# Screening of crystals that contain manganese for a given maximum atomic spin moment

The goal is a crystal with a maximum atomic spin moment of 4.1 μB, within 0.1 μB. The candidates are 13 crystals that contain manganese. We compute them one after another with HSE06 in the unnamed plane-wave code.

Known values of the mean nearest-neighbour distance, from earlier calculations, are listed for each candidate in the table.

| candidate | mean nearest-neighbour distance (Å) |
|---|---|
| MnCoF6 (R-3) | 1.83 |
| MnCd4Te4Se (R3m) | 2.76 |
| MgMnW2O8 (P2) | 1.87 |
| MnCd2Re5Ge4 (Cmmm) | 2.61 |
| La2MnCdO6 (R-3) | 2.03 |
| Mn2AlAgO4 (I-42m) | 1.92 |
| MnGaRu2 (Heusler) | 2.58 |
| MnCu3Se2S2 (Cmm2) | 2.27 |
| SrMnSO6 (P312) | 1.78 |
| MnZnF6 (Fm-3m) | 1.83 |
| CaMnF6 (Fm-3m) | 1.86 |
| MgMnF6 (Fm-3m) | 1.82 |
| La2MnCdO6 (R3) | 2.04 |

The choice of candidates follows a trend in earlier results for crystals that contain manganese. There, a larger mean nearest-neighbour distance mostly comes with a larger maximum atomic spin moment.

Our first candidate, La2MnCdO6 (R-3), yields 2.8 μB. This falls short of the target. The next candidate has a larger mean nearest-neighbour distance. We choose MnCd2Re5Ge4, with 2.61 Å, which yields 4.1 μB. With this result inside the tolerance, the search identifies this crystal and stops.